This search determines the number of layers that brings the band gap of SnSe2 (P6_3mc) to 0.64 eV (tolerance 0.02 eV). Each run is a PBE+D3(BJ) calculation in GPAW 26.7.0. Runs are available only at 1, 2, 3 and 5 layers.

Run 1 at 3 layers: 0.52 eV. This is too low, and one run does not show which way to go, so a second run is made at 1 layer. It gives 0.78 eV.

With the target bracketed by 1 layer and 3 layers, the setting 2 layers between them comes next. It yields 0.63 eV. This meets the target of 0.64 eV within the allowed deviation. No further runs are needed.